Using PBEsol in VASP, we calculate the basal-plane lattice thermal conductivity at 300 K of 10 crystals of two elements one after the other until one reaches 42.9 W/(m K) within 2.0 W/(m K).

Earlier calculations give the Debye temperature of each candidate, as the following table lists.

```json
[
  {"candidate": "Si7Ge", "structure": "P-4m2", "elastic Debye temperature (K)": 567},
  {"candidate": "InP", "structure": "P4_2/mnm", "elastic Debye temperature (K)": 242},
  {"candidate": "Si7Sn", "structure": "P-4m2", "elastic Debye temperature (K)": 498},
  {"candidate": "CrSi2", "structure": "P6_422", "elastic Debye temperature (K)": 825},
  {"candidate": "BAs", "structure": "wurtzite", "elastic Debye temperature (K)": 682},
  {"candidate": "SiS2", "structure": "I-42d", "elastic Debye temperature (K)": 339},
  {"candidate": "BaS3", "structure": "P-42_1m", "elastic Debye temperature (K)": 289},
  {"candidate": "MgTe", "structure": "wurtzite", "elastic Debye temperature (K)": 179},
  {"candidate": "Si2Sn", "structure": "I-4m2", "elastic Debye temperature (K)": 376},
  {"candidate": "ScN", "structure": "P6_3/mmc", "elastic Debye temperature (K)": 616}
]
```

Within crystals of two elements, a crystal with a higher Debye temperature mostly also has a higher basal-plane lattice thermal conductivity at 300 K, according to earlier results. The choice of the next candidate rests on this.

1. We begin with Si7Ge, which gives 59.8 W/(m K).
2. We are above the target and move to Si7Sn, whose Debye temperature of 498 K is lower. This gives 42.2 W/(m K).

Here the result agrees with the target of 42.9 W/(m K), which identifies this crystal as the one sought.